For CdTe (wurtzite), which thickness of a film with (10-10) faces gives a band gap of 1.19 eV? Within 0.03 eV is close enough. Calculations with LDA in VASP will tell. The available settings are 3.9, 7.9, 11.8 and 15.7 Å. No others can be run.

A first calculation at 3.9 Å gives 1.72 eV.

The first setting was the outermost one available. Its value was too high. So the remaining choices all lie on one side. We try 7.9 Å next and obtain 1.33 eV.

That step went the right way but not far enough. We go further, to 15.7 Å. This gives 1.08 eV.

The results at 7.9 Å and 15.7 Å bracket the target. We try 11.8 Å, which lies between them, and get 1.19 eV.

That is close enough to 1.19 eV. The search stops after four runs.